The volume per atom of LaS (rock salt) is to reach 23.85 Å³ within 0.07 Å³. The pressure needed is found by calculations with PBE+D4 in CP2K 2026.2. Runs are possible only at 0, 2, 4 and 6 GPa.

At 6 GPa: 23.45 Å³. 2 GPa comes next, because the value is too low and pressure lowers the volume per atom. It yields 24.35 Å³. A straight line through the last two results points to about 4.2 GPa. The nearest setting, 4 GPa, gives 23.88 Å³. That matches 23.85 Å³ within tolerance, and the search stops here, after three runs.